For B2PN (P-4m2), the strain along [001] under uniaxial stress is sought at which the volume per atom equals 9.06 Å³ to within 0.02 Å³. The volume per atom is calculated with optB88-vdW using SIESTA 5.4.2. Only the settings 0, +1.5, +3 and +4.5 % were available for the calculations.

The series began at 0 %, with a result of 8.95 Å³. Given that stretching a crystal usually gives it more volume, a value that is too low indicates on which side the next setting should lie. Accordingly, +1.5 % was chosen and gave 9.03 Å³. The result moved towards the target without reaching it. A run further on, at +3 %, gave 9.12 Å³. No available setting gives a result within the tolerance. The two settings on either side of the target of 9.06 Å³ are +1.5 % and +3 %, and the closer of them is +1.5 %, which gave 9.03 Å³. Linear interpolation between their results indicates a setting of about +2.0 %.

For reference, all runs are collected in the following table in chronological order.

```
strain (%)  volume per atom (Å³)
0                           8.95
1.5                         9.03
3                           9.12
```